At what biaxial strain in the (010) plane does the mean nearest-neighbour distance of NiPd2Sn4 (Cm) come to 2.613 Å, give or take 0.003 Å? This search answers the question with PBEsol calculations run in the unnamed plane-wave code. Runs are available at -4.5, -3, -1.5 and 0 % and at no other settings.

The first run, at 0 %, gives 2.673 Å. The value obtained so far is too high. Since stretching a crystal usually moves its atoms apart, the next run uses -3 %, which gives 2.639 Å.

Drawing a straight line through the last two points puts the target near -5.3 %. We run the closest available setting, -4.5 %, and obtain 2.613 Å. The result is close enough to the target of 2.613 Å, and no further runs are needed.

Below is a summary of all runs described in this section, in the order in which they were carried out.

| strain (%) | mean nearest-neighbour distance (Å) |
|---|---|
| 0 | 2.673 |
| -3 | 2.639 |
| -4.5 | 2.613 |